Screening crystals of two elements for a wanted mean nearest-neighbour distance

We want to find, among 11 crystals of two elements, one with a mean nearest-neighbour distance of 2.3777 Å (within 0.0400 Å). Each candidate is calculated in turn using PET-OMat-S in UPET.

Each candidate's mean atomic mass is known beforehand and shown below.

| candidate | structure | mean atomic mass (u) |
|---|---|---|
| ZrN | NiAs type | 52.6 |
| Ca2N | R-3m | 31.4 |
| HfNb3 | P4/mmm | 114.3 |
| GeC3 | P-4m2 | 27.2 |
| OsSi | P2_13 | 109.2 |
| ZrN | zinc blende | 52.6 |
| PdO | P4_2/mmc | 61.2 |
| Li3Ga2 | R-3m | 32.1 |
| CrO2 | P4_2nm | 28.0 |
| AgAu3 | Cu3Au type | 174.7 |
| RuSi | P6_3/mmc | 64.6 |

To choose the next candidate, it helps that for crystals of two elements a higher mean atomic mass has mostly gone with a larger mean nearest-neighbour distance in earlier results. First up is PdO, and its mean nearest-neighbour distance is 2.0498 Å. That is too low, so the next candidate should have a higher mean atomic mass: HfNb3, with 114.3 u. It gives 2.8863 Å. A linear estimate based on the last two results points to a mean atomic mass of around 82.0 u. I took RuSi, whose mean atomic mass of 64.6 u is closest, and got 2.3493 Å. So this is the one, and the search ends after three runs.